# Share of S replaced by Se required for a given mean nearest-neighbour distance of SnS (Cmc2_1)

Calculations with r2SCAN+rVV10 in VASP are used to find the share of S replaced by Se that brings the mean nearest-neighbour distance of SnS (Cmc2_1) to 2.631 Å within 0.006 Å. Only the following settings can be evaluated: 0, 25, 62.5, 87.5 and 100 %.

The starting point is 100 %. The result there is 2.731 Å.
The opening run was placed at the end of the range and returned a value above the target. This leaves candidate settings on one side only. The run at 87.5 % follows and yields 2.709 Å.
Using a linear estimate from the last two runs, the target lies at about 43 %. The nearest available setting, 25 %, gives 2.630 Å.
This satisfies the tolerance, and the search is concluded.

All runs discussed in the preceding text are summarized in the table below, in order of execution.

```
share replaced (%)  mean nearest-neighbour distance (Å)
100                                               2.731
87.5                                              2.709
25                                                2.630
```